The goal is a minimum direct gap of 2.963 eV for BaTiO3 (Amm2), within 0.007 eV. We vary the biaxial strain in the (010) plane and calculate with PBE in CP2K. Calculations are available only at -4.5, -3, -1.5 and 0 %.

The first run, at -1.5 %, gives 2.949 eV.

The result is too low. To find the direction, we run at -4.5 % and obtain 2.744 eV.

The result moved away from the target. A run on the other side, at 0 %, yields 2.985 eV.

No setting meets the tolerance. The target of 2.963 eV lies between the results for -1.5 % and 0 %, two neighbouring settings. The closer one is -1.5 %, with 2.949 eV. A straight line between the two results reaches the target near -0.9 %.